Goal: among 9 crystals that contain lanthanum, find one whose maximum zone-centre phonon frequency without LO shift is 363.90 cm⁻¹, allowing 10.00 cm⁻¹ either way. We run PET-OMAD-S in UPET for one candidate at a time. Known mean atomic mass of the candidates:

```
candidate      structure  mean atomic mass (u)
LaScSn            I4/mmm                 100.9
LaScPb            I4/mmm                 130.4
La2ZnPtGe2         P-6m2                 113.9
NaLaZn2Ag2            Cm                  84.7
La2Sc2Ga2InN7       Imm2                  51.4
LaZnPO            P4/nmm                  62.8
LaMg           CsCl type                  81.6
La6MgGa           P4/mmm                 115.9
LaHfN2              R-3m                  86.4
```

The choice is guided by a trend seen in earlier results for crystals that contain lanthanum: the ones with a higher mean atomic mass mostly have a lower maximum zone-centre phonon frequency without LO shift.

1. We start with NaLaZn2Ag2, which gives 172.66 cm⁻¹.
2. That is too low. The next candidate, La2Sc2Ga2InN7, has a lower mean atomic mass (51.4 u) and gives 615.11 cm⁻¹.
3. A straight line through the last two results puts the target at a mean atomic mass of about 70.3 u. Of the candidates left, LaZnPO comes nearest (62.8 u), and it gives 405.56 cm⁻¹.
4. That is too high, so we pick a crystal with a higher mean atomic mass next: LaMg, whose mean atomic mass is 81.6 u. It gives 191.47 cm⁻¹.

The search ends here. From the numbers so far and the rule guiding the search, the crystal we want needs a mean atomic mass somewhere between 62.8 u and 81.6 u. None of the candidates still untested falls in that range, so we are stopping. The best we saw was LaZnPO, with 405.56 cm⁻¹.